For ScRu (CsCl type), we are looking for the share of Sc replaced by Ti that gives a Grüneisen parameter of 1.79 within 0.01. Each run is a PET-OMAD-S calculation in UPET. The available settings are 0, 25, 50, 75 and 100 %, and nothing in between can be run.

The first run, at 50 %, gives 1.71. Too low so far. To see which way the value moves, we ran a second point at 25 % and got 1.68. That moved us away from the target, so we turned around and ran 100 %, which gives 1.79. This meets the target of 1.79 within the tolerance, and the search is finished.